Calculations with SevenNet-l3i5 in SevenNet serve to determine the pressure at which Al (fcc) reaches a density of 2.981 g/cm³, within 0.010 g/cm³. The accessible settings are limited to 0, 3, 6 and 9 GPa, and no intermediate values can be run.

A first run at 0 GPa yields 2.721 g/cm³. So far the result is too low, and pressure raises the density. This points to 6 GPa as the next setting, which yields 2.904 g/cm³. The last two runs, joined by a straight line, put the target near 8.5 GPa. 9 GPa is the closest available setting and gives 2.981 g/cm³. The search is complete, since this value is within the tolerance.